### A target minimum optical phonon frequency among crystals of space group Pm

Which of 13 crystals of space group Pm has a minimum optical phonon frequency of 83 cm⁻¹, within 3 cm⁻¹? We calculate the minimum optical phonon frequency for one candidate at a time, with PBE in the unnamed plane-wave code.

Earlier calculations give the bulk modulus of each candidate. The table lists them.

```
candidate  bulk modulus (GPa)
Al4SbAsP2                67.5
Si4GeSnN8               192.2
V3Bi3N8                  44.0
LaGd3O6                 123.3
Al4Ni3Pt                153.7
Si7SnC8                 198.3
KNaH2S2                   9.6
AlInBiAs                 43.0
Ga4SbAsP2                61.1
In4SbAsP2                48.8
CaZn3O4                 108.4
Ni3PtGe4                135.4
AlGa2As2P                68.1
```

Earlier results for crystals of space group Pm show that those with a higher bulk modulus mostly have a higher minimum optical phonon frequency. We use this to guide the choice.

1. The search begins with LaGd3O6, at a minimum optical phonon frequency of 73 cm⁻¹.
2. The result lies below the target. The next candidate needs a higher bulk modulus. We take Ni3PtGe4 (135.4 GPa) and get 85 cm⁻¹.

That matches the target of 83 cm⁻¹, and we stop here after two runs.